# Step by step: reaching a chosen volume per atom in SiC (R3m) by changing the pressure

Our question is simple to state: what pressure brings the volume per atom of SiC (R3m) to 10.340 Å³, to within 0.040 Å³? Calculations with PET-OMAD-S in UPET will tell us. Runs are available at 0, 5, 10 and 20 GPa and at no other settings.

A first calculation at 20 GPa yields 9.553 Å³. A value that is too low can be corrected with some basic physics: pressure lowers the volume per atom. So we move to 10 GPa. This gives 9.914 Å³. From a linear estimate through the last two runs we get about -1.8 GPa, so we run at the nearest available setting, 0 GPa. It gives 10.350 Å³. This is within the tolerance of the target, so the search ends here after three runs.

It helps to collect all the runs in one place, so the table below gives them in the order they were made.

| pressure (GPa) | volume per atom (Å³) |
|---|---|
| 20 | 9.553 |
| 10 | 9.914 |
| 0 | 10.350 |